With PET-OMAD-S in UPET, the lattice parameter a of 8 crystals of space group P2_13 that contain sulfur is calculated in turn to find one within 0.020 Å of 5.924 Å.

The candidates and their known mean atomic mass are as follows:

| candidate | mean atomic mass (u) |
|---|---|
| HfSO | 76 |
| NiAsS | 55 |
| SnSO | 56 |
| TiSO | 32 |
| PdSbS | 87 |
| PdSeS | 72 |
| ZrSO | 46 |
| NiSbS | 71 |

Among crystals of space group P2_13 that contain sulfur, a higher mean atomic mass mostly goes with a larger lattice parameter a, according to earlier results. The search uses this.

The first candidate is SnSO, with a lattice parameter a of 5.718 Å. That is too low, so a crystal with a higher mean atomic mass comes next: PdSeS, with 72 u. It gives 6.006 Å. The last two results, joined by a straight line, suggest a mean atomic mass of about 67 u. Among the rest, NiSbS (71 u) is nearest. It gives 5.860 Å. For a target of 5.924 Å, the search rule and the results so far narrow the mean atomic mass to between 71 u and 72 u. No untried candidate lies in this interval, so the search stops here. The closest result remains 5.860 Å, for NiSbS.